Calculations with PBEsol in the unnamed code, done one candidate at a time, are used to find which of 13 oxygen vacancies has a defect formation energy of 6.438 eV within 0.200 eV.

Earlier calculations give the maximum shift of a host atom of each candidate, as listed below.

| candidate | crystal structure | defect | max. shift of a host atom (Å) |
|---|---|---|---|
| NbVO4 | P2_1/c | O vacancy (next to 1 Nb and 2 V), cell of 35 atoms | 0.35 |
| YTaSi2O8 | I-4m2 | O vacancy (site 1 of 2), cell of 35 atoms | 0.17 |
| TaGa2SbO8 | Cmmm | O vacancy (next to 2 Ga and 1 Ta), cell of 23 atoms | 0.46 |
| ZnCuO2 | P3m1 | O vacancy (site 1 of 6), cell of 47 atoms | 0.45 |
| Si3SnO8 | C2/m | O vacancy (next to 2 Si and 1 Sn), cell of 47 atoms | 0.45 |
| SrTaNO2 | C2/m | O vacancy (site 4 of 4), cell of 39 atoms | 0.26 |
| EuO | rock salt | O vacancy, cell of 31 atoms | 0.07 |
| Zn2Cd3O5 | R-3m | O vacancy (site 2 of 3), cell of 29 atoms | 0.12 |
| Ca2VO3 | C2/m | O vacancy (next to 3 Ca and 3 V), cell of 47 atoms | 0.06 |
| Ti3PbO8 | Cmmm | O vacancy (next to 1 Pb and 2 Ti), cell of 23 atoms | 0.87 |
| BaScIO2 | Cmcm | O vacancy, cell of 29 atoms | 0.12 |
| Ba2NaTa3O9 | P-3m1 | O vacancy (5-fold site), cell of 29 atoms | 0.04 |
| WMoO6 | P4/nmm | O vacancy (next to 1 W), cell of 31 atoms | 0.59 |

Among oxygen vacancies, a larger maximum shift of a host atom has mostly gone with a lower defect formation energy in earlier results, and the search uses this to choose. The O vacancy in SrTaNO2 comes first. Its defect formation energy is 5.821 eV. Since the result falls short of the target, the O vacancy in YTaSi2O8 follows, its maximum shift of a host atom being smaller at 0.17 Å. The result is 5.710 eV. Contrary to the rule of thumb, the O vacancy in YTaSi2O8 lands further from the target. Other factors besides maximum shift of a host atom play a part. Since the result falls short of the target, the O vacancy in EuO follows, its maximum shift of a host atom being smaller at 0.07 Å. The result is 6.479 eV. The O vacancy in EuO meets the target with 6.479 eV, after three runs.